Here the task is to find, among 12 films with (11-20) faces, a crystal with an electron affinity of 5.359 eV, within 0.100 eV. The electron affinity is calculated in SIESTA with vdW-DF2, candidate by candidate. Before these calculations, the structures were relaxed with PBE.

Previous calculations provide the band gap for all candidates.

```
candidate        crystal structure    film  band gap (eV)
LiNbO3(11-20)                  R3c  10.4 Å           3.04
MnCdTe2(11-20)                 R3m   4.6 Å           0.59
ZnGeSeC(11-20)                 R3m   3.5 Å           1.57
ZnGeN2(11-20)                  R3m   8.1 Å           0.38
B2PN(11-20)                    R3m   5.8 Å           1.37
K2HCl(11-20)                  R-3m   8.6 Å           3.36
Ga2PN(11-20)                  P3m1   5.3 Å           0.88
Na3ICl2(11-20)               P-3m1   8.5 Å           3.21
Al5As3P2(11-20)                R3m   8.0 Å           1.54
KCaCO3F(11-20)               P-6m2   5.2 Å           3.92
MgSnN2(11-20)                 P3m1   6.9 Å           0.48
Ga2SbAs(11-20)                P3m1   6.3 Å           0.50
```

Among films with (11-20) faces, a larger band gap has mostly gone together with a smaller electron affinity in earlier results, and the choice of candidates follows this trend.

1. For LiNbO3(11-20), the first candidate, the calculated electron affinity is 3.960 eV.
2. This is too low, so a crystal with a smaller band gap comes next: ZnGeSeC(11-20), with a band gap of 1.57 eV. It gives 3.741 eV.
3. Against the rule of thumb, ZnGeSeC(11-20) moved the value away from the target. The band gap alone does not decide the result, and the search continues. Since the value is too low, MgSnN2(11-20) is chosen next for its smaller band gap of 0.48 eV. It yields 4.887 eV.
4. To raise the value, a crystal with a smaller band gap is needed. ZnGeN2(11-20), with 0.38 eV, gives 5.422 eV.

With this result the search is complete after four runs, and this crystal is the one sought.